The task is to find, among 11 crystals of space group C2, a crystal whose band gap is 1.72 eV within 0.20 eV. Each candidate is calculated in turn with HSE03, using VASP. The structures used here come from an earlier relaxation with PBE. The mean atomic mass of each candidate is already known and is listed below.

\begin{tabular}{lr}
\hline
candidate & mean atomic mass (u) \\
\hline
NaLiB2O4 & 14 \\
Si2GeO6 & 25 \\
HfSi2O6 & 37 \\
Cu4SiCO6 & 33 \\
In2SeS2 & 75 \\
PdPtF8 & 45 \\
ScInSi2O7 & 30 \\
ScGaSi2O7 & 26 \\
SiGeO4 & 27 \\
TiSi2O6 & 22 \\
TiSi3O8 & 22 \\
\hline
\end{tabular}

For crystals of space group C2, earlier results link mean atomic mass and band gap: where the mean atomic mass is higher, the band gap is mostly smaller. This trend guides the choice.

Starting with TiSi2O6, the band gap comes out as 5.55 eV. The value exceeds the target. A crystal with a higher mean atomic mass is next, PdPtF8 with 45 u, and it gives 1.72 eV. Its value matches the target of 1.72 eV within the tolerance, so this is the crystal we were looking for.